The shear strain between [1-100] and [0001] at which the minimum direct gap of ZnS (wurtzite) reaches 2.42 eV, within 0.01 eV, was determined from MS2 calculations performed with GPAW 26.7.0. The structures used here were obtained from a preceding relaxation with HSE06. No runs are possible at settings other than 0, +2.25, +4.5 and +6.75 %.

At 0 %, a value of 2.49 eV was obtained. The first run sat at the edge of the available settings and exceeded the target. The search therefore moved inward to +4.5 %, where the result was 2.42 eV. The deviation from the target of 2.42 eV is smaller than the tolerance, and the search was stopped at this point.